The question is which biaxial strain in the (001) plane gives Fe3O4 (Fd-3m) a mean nearest-neighbour distance of 1.9079 Å, to within 0.0002 Å. I answered it with PBEsol calculations in Quantum ESPRESSO 7.5. Runs are only available at -1.6, -0.8, 0, +0.8 and +1.6 %.

Starting at 0 %: 1.9071 Å. The value is too low, and since stretching a crystal usually moves its atoms apart, the next run uses +0.8 %. It gives 1.9078 Å. That is within the tolerance, so the search stops here.